## NiF2 (P4_2/mnm): finding the biaxial strain in the (001) plane that gives a wanted in-plane stress

This entry tracks a search for the biaxial strain in the (001) plane that brings the in-plane stress of NiF2 (P4_2/mnm) to 1.52 GPa, within 0.30 GPa, using r2SCAN calculations in VASP. Bear in mind that we can only look at -1.6, -0.8, +0.8 and +1.6 %, since those are the settings for which runs can be done here.

The first run, at −0.8 %, gives −1.54 GPa. The value so far is too low. Since more stretching needs more tensile stress, the next setting to try is +1.6 %, which gives 2.85 GPa. A straight line through the last two runs reaches the target at about +0.87 %. The nearest available setting is +0.8 %, which gives 1.47 GPa. That is close enough to the target of 1.52 GPa, and the search ends.